**Searching crystals that contain vanadium for a target shear modulus**

Which of 15 crystals that contain vanadium has a shear modulus of 34.96 GPa, within 5.00 GPa? We calculate the shear modulus one candidate at a time with PET-MAD-S 1.6 in UPET.

Here is the volume per atom of each candidate, as found in earlier calculations.

```
candidate,volume per atom (Å³)
K6NbVSe8 (R3),31.88
Hf2VCN2 (Immm),11.00
V6BiSb3 (R3m),18.04
Ti3VC4 (I4/mmm),9.94
Mg2VBO6 (R3),9.50
Ti3VWSi3 (P6_322),14.68
YVCu2Si4 (P4mm),15.06
Nb4VC2N3 (P-6m2),10.74
NbVN2 (P3m1),11.82
V3InCu3Pd (P4mm),13.79
TaVSi2 (R-3m),15.54
Ti2VC3 (I4/mmm),9.83
Ta5VC6 (C2/m),10.78
ZrVSiGe (Pm),15.98
VMoC2 (R-3m),9.66
```

Earlier results give us a hint for crystals that contain vanadium. Those whose volume per atom is larger mostly have a shear modulus that is lower, so we pick candidates with that in mind.

1. For Ti2VC3, the first candidate, we obtain 171.58 GPa.
2. Since the result is above the target, we pick a crystal with a larger volume per atom, namely ZrVSiGe (15.98 Å³). It gives 77.98 GPa.
3. From a straight line through the last two points, the target should sit at a volume per atom of about 18.81 Å³. V6BiSb3, at 18.04 Å³, is the closest one left and gives 38.70 GPa.

That matches the target of 34.96 GPa, so this is the crystal we were looking for, found after three runs.